Tuning the Fermi velocity of Co2RhRu (Cmmm) by biaxial strain in the (001) plane

Target: Fermi velocity of Co2RhRu (Cmmm) at 3.58 ×10⁵ m/s ± 0.01 ×10⁵ m/s. Variable: biaxial strain in the (001) plane. Method RPBE, program GPAW. Structures relaxed beforehand with PBEsol. Runs are available only at -0.8, 0, +0.8 and +1.6 %.

Start at +1.6 %. Result: 3.53 ×10⁵ m/s. Result of the first run is below the target. That run already sat at the limit of the range, so the search can only move one way. +0.8 % gives 3.58 ×10⁵ m/s. This is within the tolerance around the target of 3.58 ×10⁵ m/s, so the search ends here after two runs.